## Finding the biaxial strain in the (0001) plane that gives Mo2TeSe3 (P3m1) a chosen band gap

At which biaxial strain in the (0001) plane does the band gap of Mo2TeSe3 (P3m1) come to 0.644 eV, within 0.010 eV? This is answered with calculations using PBE+D3(BJ) in GPAW 26.7.0. At settings other than -2.4, -1.2, 0, +1.2 and +2.4 %, no runs could be done.

A first run at 0 % results in 0.562 eV. This is too low, and one run does not show which way to go, so a second run is made at −2.4 %. It gives 0.646 eV. This is within the tolerance, so the search ended after two runs.